**Comparing crystals of the CdI2 type against a target static permittivity**

Among 11 crystals of the CdI2 type, we look for one with a static permittivity of 22.21, within 0.70, calculating each candidate separately with PBE+D3(BJ) in VASP 6.6.1.

The band gap of each candidate is known from earlier calculations and is listed below.

| candidate | band gap (eV) |
|---|---|
| CdCl2 | 3.499 |
| SnI2 | 1.680 |
| MgBr2 | 4.377 |
| BaI2 | 3.476 |
| HfO2 | 4.553 |
| MgF2 | 6.796 |
| PbI2 | 2.183 |
| SnO2 | 1.785 |
| ZrS2 | 0.654 |
| MgI2 | 3.484 |
| MgCl2 | 5.568 |

The choice here is guided by earlier results for crystals of the CdI2 type: a larger band gap mostly comes with a lower static permittivity.

First in line is SnO2, with a calculated value of 8.57.

Since the value is too low, we turn to ZrS2, with a smaller band gap of 0.654 eV. The result is 36.67.

Next comes SnI2, whose band gap of 1.680 eV is closest to the linear estimate of 1.236 eV. Its result is 22.07.

The result is close enough to 22.21, so this crystal is the one the search was looking for.